This search looks for a crystal with a minimum direct gap of 3.10 eV, within 0.10 eV, among 13 crystals that contain bismuth. Each candidate in turn gets an r2SCAN+D3(BJ) calculation in GPAW.

From earlier calculations, the formation energy of every candidate is already known:

\begin{tabular}{lrr}
\hline
candidate & structure & formation energy (eV/atom) \\
\hline
BiSbTe3 & C2/m & -0.1944 \\
BiSb3Te5Se & R3m & -0.1900 \\
Bi2Se2ICl & Pmn2\_1 & -0.6947 \\
Bi2Se3 & R-3m & -0.4351 \\
BiSbTe3 & Cm & -0.1943 \\
Hg3Bi2S2Cl8 & C2/m & -0.9509 \\
GeBiTe3 & R-3 & -0.1900 \\
BiBr3 & C2/m & -1.0400 \\
Bi5Sb3Se12 & Pm & -0.3703 \\
InBi2SbTe6 & Cm & -0.2526 \\
Bi2Te3 & R-3m & -0.2638 \\
Bi5SbTe5Se4 & P3m1 & -0.3012 \\
AgBiPCl & R3m & -0.2992 \\
\hline
\end{tabular}

Earlier results for crystals that contain bismuth show that those with a higher formation energy mostly have a smaller minimum direct gap. This guides the choice of the next candidate.

First, we calculate AgBiPCl and obtain 1.52 eV.

Since the value is too low, the next choice is Bi2Se2ICl, with a lower formation energy of -0.6947 eV/atom. The calculation returns 1.98 eV.

Too low, so we turn to BiBr3, whose formation energy of -1.0400 eV/atom is lower. It gives 3.05 eV.

This crystal matches the target of 3.10 eV, so no further candidate is needed.